Matching a target band gap within crystals that contain aluminium

We are looking for a crystal among 13 crystals that contain aluminium with a band gap of 1.589 eV, give or take 0.100 eV. Each candidate is calculated in turn with vdW-DF-cx in VASP. The crystal structures had been relaxed with r2SCAN before these calculations. The mean atomic mass is already known for every candidate, as listed below.

| candidate | mean atomic mass (u) |
|---|---|
| NbAlO4 (Cmc2_1) | 31 |
| Ti5Al2C3 (R-3m) | 33 |
| CaAl2SnO6 (R32) | 31 |
| ScAl5N6 (C2/m) | 22 |
| InAlN2 (C2/m) | 42 |
| Hf2Al3C4 (P6_3/mmc) | 54 |
| YAlN2 (C2/m) | 36 |
| LaYAl2O6 (R32) | 38 |
| Al2CoNi (P2_1) | 43 |
| HfAl (Cmcm) | 103 |
| ScAlN2 (C2/m) | 25 |
| Ta2Al3C4 (P6_3/mmc) | 55 |
| Sc3Al2GaN6 (Amm2) | 29 |

To choose among the candidates, we lean on earlier results for crystals that contain aluminium. In those, a higher mean atomic mass mostly came with a smaller band gap.

1. The first candidate, CaAl2SnO6, gives 1.154 eV.
2. Since that falls short, we go for a lower mean atomic mass. ScAl5N6, with a mean atomic mass of 22 u, gives 2.566 eV.
3. A linear estimate based on the last two results lands at a mean atomic mass of about 28 u. The nearest remaining candidate, Sc3Al2GaN6 (29 u), gives 1.531 eV.

The result falls inside the tolerance, so this crystal is the one we were after.